**Workflow record: density of AlGa2In2P5 (R3m) controlled by pressure**

This search looked for the pressure that brought the density of AlGa2In2P5 (R3m) to 3.92 g/cm³, with a tolerance of 0.01 g/cm³, using GFN1-xTB in tblite 0.8.0. Runs were possible only at the following settings: 0, 0.5, 1 and 1.5 GPa.

Starting at 0 GPa, the calculated value was 3.89 g/cm³. Because pressure raises the density, a result that was too low indicated which side to search next. The workflow ran 0.5 GPa and obtained 3.92 g/cm³. This met the tolerance, and no further runs were needed. In total, two runs were made.